## Searching among crystals of space group P3m1 that contain copper for a target elastic constant C11

For a set of 15 crystals of space group P3m1 that contain copper, the task is to find one with an elastic constant C11 of 135.36 GPa, within 10.00 GPa. Candidates are calculated one by one with PBEsol in the unnamed plane-wave code. Earlier calculations provide the volume per atom of each candidate, as listed below.

```
candidate  volume per atom (Å³)
AlCuAg2                  15.079
AlCuAgIr                 14.168
In2CuAg                  19.198
NiCuRu                   11.898
MgZnCuO3                 11.585
CuAgI2                   29.546
CuAgBr2                  24.845
TiCu                     14.125
AlNiCu                   11.963
In3NiCu                  17.949
CuAgCl2                  21.277
CoNiCu                   10.684
AlCuAg                   14.535
CuAgRhIr                 13.998
CuAgIrRu                 13.973
```

Among crystals of space group P3m1 that contain copper, a larger volume per atom has mostly come with a lower elastic constant C11 in earlier results. The search used this to decide which candidate to try.

We start with CoNiCu, which gives an elastic constant C11 of 372.28 GPa. Since the value is too high, the next candidate is In2CuAg, with a larger volume per atom of 19.198 Å³. Its result is 74.55 GPa. A straight line through the last two results puts the target at a volume per atom of about 17.459 Å³. Of the remaining candidates, In3NiCu comes nearest (17.949 Å³), and it gives 138.71 GPa. This crystal is therefore the one the search was looking for.